## Finding the pressure that gives ZnAg2SnS4 (I-4) a chosen mean nearest-neighbour distance

Here we look for the pressure at which the mean nearest-neighbour distance of ZnAg2SnS4 (I-4) equals 2.420 Å, within 0.004 Å, based on HSE06 calculations in the unnamed code. Runs are available only at the following settings: 0, 2, 4 and 8 GPa.

The first run, at 2 GPa, gives 2.392 Å. At this point the value is too low. We know that pressure usually brings the atoms closer together. Following that, the next choice is 0 GPa, and the result is 2.418 Å. That is within the tolerance of the target, so the search ends after two runs in total.